### Finding the strain along [110] under uniaxial stress at which BaZr2PbO6 (P4/mmm) reached the transverse strain we wanted

What we set out to find was the strain along [110] under uniaxial stress that brought the transverse strain of BaZr2PbO6 (P4/mmm) to −0.4 % within 0.1 %, using PBEsol calculations in VASP. Only the settings -3, -1.5, +1.5 and +3 % are admissible for the calculations.

We opened with a run at −1.5 %. It returned 0.4 %. Since a crystal that is stretched in one direction usually shrinks across it, and our value was too high, we went to +3 % next. It came out at −0.8 %. Joining the last two results with a straight line pointed to about +1.5 % for the target. The run at +1.5 %, the nearest available setting, gave −0.4 %. That landed within the tolerance, which ended the search.

For reference, this is every run we made, listed in the order we made them.

| strain (%) | transverse strain (%) |
|---|---|
| −1.5 | 0.4 |
| 3 | −0.8 |
| 1.5 | −0.4 |